Can one of 17 silver-doped crystals reach a change in volume per atom of -2.2 %? A match within 0.2 % counts. We test candidates one after another with r2SCAN+D3(BJ), run in the unnamed plane-wave code.

For each candidate, the distance to the site's neighbours comes from earlier calculations. They are listed here.

```json
[
  {"candidate": "In2S3", "crystal structure": "R-3c", "defect": "Ag-doped, cell of 40 atoms", "mean distance to neighbours (Å)": 2.594},
  {"candidate": "Zn2In2S5", "crystal structure": "R3m", "defect": "Ag-doped, cell of 36 atoms", "mean distance to neighbours (Å)": 2.471},
  {"candidate": "CdCu2SiS4", "crystal structure": "Pmn2_1", "defect": "Ag-doped, cell of 32 atoms", "mean distance to neighbours (Å)": 2.519},
  {"candidate": "LiTaO3", "crystal structure": "R3c", "defect": "Ag-doped, cell of 70 atoms", "mean distance to neighbours (Å)": 2.007},
  {"candidate": "MgGeP2", "crystal structure": "I-42d", "defect": "Ag-doped, cell of 40 atoms", "mean distance to neighbours (Å)": 2.482},
  {"candidate": "Mo", "crystal structure": "bcc", "defect": "Ag-doped, cell of 32 atoms", "mean distance to neighbours (Å)": 2.784},
  {"candidate": "WS2", "crystal structure": "P6_3/mmc", "defect": "Ag-doped, cell of 24 atoms", "mean distance to neighbours (Å)": 2.533},
  {"candidate": "Mg3Zn5O8", "crystal structure": "Cm", "defect": "Ag-doped, cell of 32 atoms", "mean distance to neighbours (Å)": 2.199},
  {"candidate": "Ba2MgGa7", "crystal structure": "P-4m2", "defect": "Ag-doped, cell of 40 atoms", "mean distance to neighbours (Å)": 2.649},
  {"candidate": "ZrO2", "crystal structure": "Pca2_1", "defect": "Ag-doped, cell of 24 atoms", "mean distance to neighbours (Å)": 2.235},
  {"candidate": "Cd3Cu2Sn3O8", "crystal structure": "C2", "defect": "Ag-doped, cell of 32 atoms", "mean distance to neighbours (Å)": 2.756},
  {"candidate": "GaSe", "crystal structure": "P-6m2", "defect": "Ag-doped, cell of 32 atoms", "mean distance to neighbours (Å)": 2.521},
  {"candidate": "TiO2", "crystal structure": "I4_1/amd", "defect": "Ag-doped, cell of 30 atoms", "mean distance to neighbours (Å)": 2.037},
  {"candidate": "ZnGa2S4", "crystal structure": "P-42m", "defect": "Ag-doped, cell of 28 atoms", "mean distance to neighbours (Å)": 2.461},
  {"candidate": "As2Te3", "crystal structure": "R-3m", "defect": "Ag-doped, cell of 35 atoms", "mean distance to neighbours (Å)": 2.773},
  {"candidate": "Y", "crystal structure": "fcc", "defect": "Ag-doped, cell of 27 atoms", "mean distance to neighbours (Å)": 3.505},
  {"candidate": "ZnWO4", "crystal structure": "P2/c", "defect": "Ag-doped, cell of 24 atoms", "mean distance to neighbours (Å)": 2.211}
]
```

A rule of thumb guides the next pick. In earlier results for silver-doped crystals, those with a larger distance to the site's neighbours mostly have a smaller change in volume per atom.

We start with Ag-doped ZnWO4. The result is 3.5 %.

The result is above the target. We turn to a crystal with a larger distance to the site's neighbours: Ag-doped Y, at 3.505 Å. Its result is -2.3 %.

This is the crystal the search was looking for.